The objective was a density of 9.98 g/cm³ (tolerance 0.03 g/cm³) for LuNiSb (half-Heusler), adjusted through the pressure. Runs were done in VASP 6.6.1 with PBEsol. Runs were restricted to 0, 2, 4 and 8 GPa.

Run one was done at 8 GPa and gave 10.65 g/cm³. The last result was too high. The next setting, 2 GPa, was chosen on the side indicated by the fact that pressure raises the density. It gave 10.16 g/cm³. A straight-line estimate through the last two results gave roughly -0.2 GPa. Rounded to the nearest available setting, 0 GPa, this yielded 9.98 g/cm³. The result met the target of 9.98 g/cm³ within the tolerance, so no further runs were made.